Our aim is a crystal with a band gap of 1.47 eV, within 0.20 eV, among 10 crystals of space group Ibam. We calculate candidates one after the other with PBE+D3(BJ) in GPAW 26.7.0. Earlier calculations give the volume per atom for each candidate, as the table lists.

```json
[
  {"candidate": "MgCl2", "volume per atom (Å³)": 25.50},
  {"candidate": "SiTe2", "volume per atom (Å³)": 31.68},
  {"candidate": "CdCl2", "volume per atom (Å³)": 27.55},
  {"candidate": "SnSe2", "volume per atom (Å³)": 31.29},
  {"candidate": "BeBr2", "volume per atom (Å³)": 26.52},
  {"candidate": "SiSe2", "volume per atom (Å³)": 26.83},
  {"candidate": "BeCl2", "volume per atom (Å³)": 22.05},
  {"candidate": "BeF2", "volume per atom (Å³)": 11.49},
  {"candidate": "SiS2", "volume per atom (Å³)": 23.62},
  {"candidate": "ZnCl2", "volume per atom (Å³)": 25.91}
]
```

Earlier results for crystals of space group Ibam show that those with a larger volume per atom mostly have a smaller band gap, and this guides the choice.

Our first calculation, for SnSe2, yields a band gap of 0.97 eV. The last value lies below the target, so the next candidate needs a smaller volume per atom. We choose SiSe2 (26.83 Å³), which gives 1.43 eV. This crystal is the one the search looks for, so it ends here.